Runs with LDA in Quantum ESPRESSO 7.5 determine at which pressure the density of AlB3N4 (P-6m2) comes to 2.444 g/cm³, within 0.020 g/cm³. The settings open to calculation are 0, 2, 4 and 6 GPa, and no others.

Starting at 0 GPa gives 2.295 g/cm³. The current value is too low. It is known that pressure raises the density. The next setting is therefore 4 GPa, giving 2.537 g/cm³. Taking the last two runs as a straight line, the target falls at about 2.5 GPa. The closest setting available, 2 GPa, yields 2.439 g/cm³. That is close enough to the target, so the search stops here.